# Finding the biaxial strain in the (110) plane that gives Cs2SnPbBr6 (P4/mmm) a chosen strain normal to the plane

The question here is which biaxial strain in the (110) plane sets the strain normal to the plane of Cs2SnPbBr6 (P4/mmm) to 1.009 %, within 0.200 %, and we answer it with PBE calculations in VASP 6.6.1. Calculations are possible at -2.4, -1.2, +1.2 and +2.4 % and at no intermediate or further settings.

We start at +1.2 % and obtain -1.103 %. The value so far is too low. Since a crystal that is stretched in a plane usually gets thinner across it, the next run moves to -2.4 %, which gives 2.244 %.

Drawing a straight line through the last two results, we expect the target at about -1.1 %. The nearest setting, -1.2 %, yields 1.119 %. The result meets the target within the tolerance, and the search stops after three runs.